Adjustment of strain along [100] under uniaxial stress to reach a chosen band gap for Ta2NbVO10 (Pm)

For Ta2NbVO10 (Pm), the strain along [100] under uniaxial stress is sought at which the band gap comes to 1.473 eV, with a tolerance of 0.005 eV. Each run uses PBE as implemented in SIESTA 5.4.2. The calculations used structures previously relaxed with r2SCAN. The available runs are restricted to the settings 0, +1, +2 and +3 %.

A first calculation at 0 % gives 1.374 eV. Because the initial run was made at the extreme setting and its value was too low, the search could continue in one direction only. At +2 % the value is 1.442 eV.

A linear estimate from the last two runs places the target near +2.9 %. The closest setting available, +3 %, yields 1.476 eV. With this result the target of 1.473 eV is met within the tolerance, and the search ends.